The shear modulus of 11 crystals of space group C2 that contain carbon is calculated one candidate at a time, with PET-OMat-S in UPET 0.3.1, until one comes within 4 GPa of 144 GPa. Earlier calculations give the following values of formation energy for the candidates.

\begin{tabular}{lr}
\hline
candidate & formation energy (eV/atom) \\
\hline
Ta4Nb2CN2 & -0.796 \\
Ni5PdC2 & 0.078 \\
TaNb2CN2 & -0.906 \\
GeSnPb6C4 & 1.172 \\
Si3Pb2C5 & 0.492 \\
ZrHf2CN2 & -1.584 \\
Hf2Nb4B3C2 & -0.625 \\
Fe3Ni3C2 & 0.056 \\
Ta3Nb3C2N4 & -0.845 \\
Hf2Nb4B2C3 & -0.675 \\
Ni3Pd3C2 & 0.128 \\
\hline
\end{tabular}

In selecting candidates, use was made of the observation that crystals of space group C2 that contain carbon with a higher formation energy mostly have a lower shear modulus, according to earlier results.

The first candidate is Ta3Nb3C2N4, with a calculated shear modulus of 157 GPa. The value exceeds the target. The next candidate therefore has a higher formation energy: Hf2Nb4B2C3, at -0.675 eV/atom, which gives 142 GPa. As the result lies within the tolerance, the search ended with this crystal.